Candidates: 8 crystals of space group Imm2 that contain phosphorus. Wanted: a mean nearest-neighbour distance of 2.3608 Å, tolerance 0.0200 Å. The mean nearest-neighbour distance is computed candidate by candidate with revPBE+D3(BJ) in CP2K 2026.2. The table lists the mean atomic mass of all candidates, known beforehand.

<table>
<tr><th>candidate</th><th>mean atomic mass (u)</th></tr>
<tr><td>Al3B2As3P2</td><td>38.9</td></tr>
<tr><td>Al3Ga2As3P2</td><td>50.7</td></tr>
<tr><td>Al3In2As3P2</td><td>59.7</td></tr>
<tr><td>AlB2P2N</td><td>20.8</td></tr>
<tr><td>B3SbP2</td><td>36.0</td></tr>
<tr><td>Al2GaAs2P</td><td>50.8</td></tr>
<tr><td>Al3As2P</td><td>43.6</td></tr>
<tr><td>AlIn2P2N</td><td>55.4</td></tr>
</table>

The search relies on earlier results for crystals of space group Imm2 that contain phosphorus. In these, the mean nearest-neighbour distance is mostly larger where the mean atomic mass is higher. The search starts with Al3Ga2As3P2, which gives 2.3921 Å. The result is above the target. Al3As2P has a lower mean atomic mass (43.6 u) and is tried next. It gives 2.3752 Å. With 2.3752 Å, Al3As2P meets the target. Two runs were needed.